### Reaching a target density in MoSeS (P-6m2) by adjusting the strain along [0001] under uniaxial stress

This section asks what strain along [0001] under uniaxial stress brings the density of MoSeS (P-6m2) to 6.253 g/cm³. A tolerance of 0.006 g/cm³ applies, and the calculations use SevenNet-l3i5+D3(BJ) in SevenNet 0.13.0. Runs can be carried out at -1, -0.5, 0, +0.5 and +1 %, and at no other setting.

The first setting tried is −0.5 %. It gives 6.224 g/cm³.

So far the value is too low. The relevant fact is that stretching a crystal usually lowers its density. Accordingly, −1 % is tried next. Its result is 6.251 g/cm³.

With this value the target is reached within the tolerance. The search is complete.